Target for WMo3Se3S5 (Pm): an effective hole mass of 0.840 mₑ, within 0.030 mₑ. I change the share of S replaced by Te and calculate each setting with r2SCAN+rVV10 in VASP. I can only run the calculations at 0, 20, 60, 80 and 100 %.

First setting tried: 100 %. Result: 1.443 mₑ. My starting point was already at the end of the range, and the result there was too high. That leaves only one direction to go, so the next run was 60 %, which gave 1.123 mₑ. The linear estimate from the last two runs is about 25 %. I used 20 %, the closest setting, and got 0.940 mₑ. Closer, but not there yet. Going further in the same direction, 0 % gives 0.823 mₑ. Good enough: the result is within tolerance, and I made four runs in total.